### Searching crystals that contain indium for a target formation energy

We look for a formation energy of -1.41 eV/atom, within 0.05 eV/atom, among 13 crystals that contain indium. Each candidate is calculated in turn with PET-MAD-S 1.6+D3(BJ) in UPET 0.3.1. Below, the candidates are listed with their known mean atomic masses.

```
candidate	structure	mean atomic mass (u)
InSe	Pnnm	96.90
In7Sb4P3	R3m	98.84
Ga3InSe4	P3m1	79.98
Ga7InTe3Se5	P3m1	86.28
InSe	P6_3/mmc	96.90
GaInAsP	Pmc2_1	72.61
GaIn5As6	P-4m2	91.11
Y2ScInN4	I-4m2	49.20
AlGaInAs3	P3m1	72.72
GaIn7Sb8	P-4m2	115.47
CuInS2	R3m	60.62
YScInN3	I4mm	48.45
GaInAs2	P3m1	83.60
```

In previous results for crystals that contain indium, the formation energy is mostly higher when the mean atomic mass is higher. That trend guides which candidate to try.

First calculated: In7Sb4P3, giving -0.22 eV/atom. The result is too high. We move to a crystal with a lower mean atomic mass, YScInN3 (48.45 u), which gives -1.43 eV/atom. The result is within the tolerance. This is the crystal we were searching for.